## Search for a target maximum zone-centre phonon frequency without LO shift among crystals of space group P6_3/m

The search looks among 9 crystals of space group P6_3/m for one with a maximum zone-centre phonon frequency without LO shift of 346.20 cm⁻¹, within 20.00 cm⁻¹. Candidates are calculated one by one with PET-OMAD-S in UPET. For each candidate, the mean atomic mass is known in advance:

```json
[
  {"candidate": "Sn3N4", "mean atomic mass (u)": 58.9},
  {"candidate": "InMo3S3", "mean atomic mass (u)": 71.3},
  {"candidate": "InMo3Te3", "mean atomic mass (u)": 112.2},
  {"candidate": "InMo3Se3", "mean atomic mass (u)": 91.4},
  {"candidate": "Si3Sb4", "mean atomic mass (u)": 81.6},
  {"candidate": "Ba4Ta2O9", "mean atomic mass (u)": 70.3},
  {"candidate": "LaCl3", "mean atomic mass (u)": 61.3},
  {"candidate": "Si3N4", "mean atomic mass (u)": 20.0},
  {"candidate": "Sn3P4", "mean atomic mass (u)": 68.6}
]
```

The choice among crystals of space group P6_3/m is guided by earlier results. Within crystals of space group P6_3/m, a higher mean atomic mass mostly comes with a lower maximum zone-centre phonon frequency without LO shift.

For Sn3P4, the first candidate, the maximum zone-centre phonon frequency without LO shift comes out as 372.12 cm⁻¹. The result exceeds the target. Ba4Ta2O9, whose mean atomic mass is higher at 70.3 u, follows and gives 778.21 cm⁻¹. The result for Ba4Ta2O9 moved away from the target, against the rule of thumb. So the mean atomic mass is not all that counts, and the search goes on. Since the value is above the target, InMo3Se3 is chosen for its higher mean atomic mass of 91.4 u. Its result is 286.46 cm⁻¹. A linear estimate from the last two results gives a mean atomic mass of about 88.8 u. Of the remaining candidates, Si3Sb4 (81.6 u) is closest. It yields 333.68 cm⁻¹. The search ends with Si3Sb4: its value of 333.68 cm⁻¹ meets the target after four runs.